The question here is at which pressure the band gap of SiO2 (P3_121) reaches 6.2 eV, within 0.1 eV. We'll answer it with PBEsol calculations in VASP. Keep in mind that the choices are 0, 2, 4 and 8 GPa. We can't do a run at any other setting.

First try: 0 GPa, which gives 5.7 eV. Too low on the first try, and that was at the end of the range, so there is nothing further in that direction. We go to 4 GPa, which comes out at 6.0 eV.

A linear estimate based on the last two runs says about 6.7 GPa. The nearest setting we have is 8 GPa, giving 6.2 eV. This result meets the target within the tolerance, and with three runs made, we're finished.

All the runs we just went through are collected below, in the order they were made.

| pressure (GPa) | band gap (eV) |
|---|---|
| 0 | 5.7 |
| 4 | 6.0 |
| 8 | 6.2 |